Here the pressure serves as the setting to be tuned. The goal is a minimum direct gap of 1.611 eV for ZnSnO2 (P4mm), within 0.020 eV, as calculated with LDA in VASP 6.6.1. The search is restricted to 0, 1, 2 and 4 GPa, since runs are possible at these settings alone.

At 0 GPa, the result is 1.764 eV.

The first run was made at an extreme setting. Its result was too high. This left only the settings on one side as candidates. The next choice was 1 GPa, which gave 1.617 eV. The result meets the target of 1.611 eV within the tolerance. No further run is needed, and the search ends after two runs.